To find which of 8 crystals that contain magnesium reaches a formation energy of -1.9841 eV/atom (within 0.0600 eV/atom), I calculated candidates one after the other using MACE-MPA-0 in MACE 0.3.16.

The table below collects the volume per atom of the candidates from earlier calculations.

| candidate | volume per atom (Å³) |
|---|---|
| MgSn3Se4 (Pm-3m) | 26.210 |
| MgTiTa2O8 (P2) | 11.377 |
| MgMnSeS (R3m) | 19.463 |
| Mg3ZnHg2Se6 (P1) | 27.753 |
| Mg3SiS (Imma) | 21.964 |
| Mg2SeS (Pmmn) | 19.265 |
| Mg2ZnCdS4 (Pm) | 23.145 |
| MgCd3 (R-3m) | 22.741 |

The guide here was a trend from earlier results for crystals that contain magnesium, in which a larger volume per atom mostly comes with a higher formation energy.

MgCd3 came first and gave -0.0328 eV/atom.

With the result too high, MgTiTa2O8 came next because of its smaller volume per atom (11.377 Å³). It gave -3.0664 eV/atom.

Since the result was too low, I moved to a crystal with a larger volume per atom, Mg2SeS (19.265 Å³), and got -1.3261 eV/atom.

The search has come to an end without a match. Going by the results so far and the rule that guided the search, the crystal we want should have a volume per atom between 11.377 Å³ and 19.265 Å³, but none of the untried candidates falls in that range. The closest I got was Mg2SeS, at -1.3261 eV/atom.